This section determines the share of Al replaced by In at which the estimated Vickers hardness of Al2GaAsP2 (Cm) reaches 5.28 GPa, within 0.08 GPa, using PBEsol calculations in the unnamed code. Calculations are available only at the settings 0, 25, 50, 75 and 100 %.

A first calculation at 25 % yields 6.40 GPa. As the value exceeds the target and the direction of change is not yet known, a further run at 75 % is made. It yields 5.59 GPa. The last two runs, joined by a straight line, point to roughly 94 %. At 100 %, the closest setting that can be used, the result is 5.23 GPa. This satisfies the tolerance, which concludes the search.